Using CP2K and PBE, the effective hole mass is calculated for candidates from a set of 12 crystals that contain nitrogen, one at a time, until a value within 0.040 mₑ of 2.299 mₑ is found. Structures used in these calculations had been relaxed with PBEsol.

Earlier calculations give the following values of band gap for the candidates.

| candidate | structure | band gap (eV) |
|---|---|---|
| AlGaInN3 | Imm2 | 1.2 |
| La3Ti2N3O4 | I-4m2 | 1.0 |
| YSc2AlGa4N8 | I-4m2 | 1.8 |
| Ba2ZrHfN4 | P4mm | 1.0 |
| Y2ScGaN4 | R-3m | 0.6 |
| NbNO | P2_1/c | 1.6 |
| Al3P2N | Imm2 | 0.3 |
| ScN | P6_3/mmc | 0.4 |
| Sc5Al2InN8 | I-4m2 | 2.4 |
| YSc2AlN4 | Pm | 1.6 |
| Sc2InB2N5 | R-3m | 0.5 |
| YSc3AlInN6 | Cm | 0.9 |

Among crystals that contain nitrogen, a larger band gap has mostly gone with a larger effective hole mass in earlier results. The next candidate is chosen on this basis.

The search begins with YSc2AlGa4N8, which gives 1.369 mₑ. The value is too low. Sc5Al2InN8, with its larger band gap of 2.4 eV, is calculated next and yields 2.288 mₑ. The result agrees with the target of 2.299 mₑ within the tolerance. This crystal is therefore the one sought, found after two runs.